Matching a prescribed lattice parameter a within a set of crystals with the zinc-blende structure

The question is which of 16 crystals with the zinc-blende structure has a lattice parameter a of 5.74 Å, within 0.08 Å. I calculate the lattice parameter a for one candidate at a time with PBEsol in GPAW 26.7.0.

For every candidate I already have the mean atomic mass:

```
candidate  mean atomic mass (u)
RuGe                       86.8
RhGe                       87.8
MnTe                       91.3
ZrC                        51.6
MoN                        55.0
CoGe                       65.8
GaP                        50.3
CuF                        41.3
TiGe                       60.2
GeTe                      100.1
TiN                        30.9
FeGe                       64.2
NbC                        52.5
GaBi                      139.4
GaGe                       71.2
SnSb                      120.2
```

For crystals with the zinc-blende structure, earlier results show the mean atomic mass and the lattice parameter a mostly rising together: a higher mean atomic mass, a larger lattice parameter a. I choose the candidates with this in mind.

The first candidate is GaBi, which gives 6.33 Å.

With the result above the target, I go to a lower mean atomic mass and calculate SnSb (120.2 u). It gives 6.75 Å.

The result for SnSb went against the expected direction, so the mean atomic mass is not all that matters. I carry on with the search. Since the result exceeds the target, I choose GaGe, with a lower mean atomic mass of 71.2 u. It yields 5.73 Å.

This crystal is the one I was looking for, so the search ends here.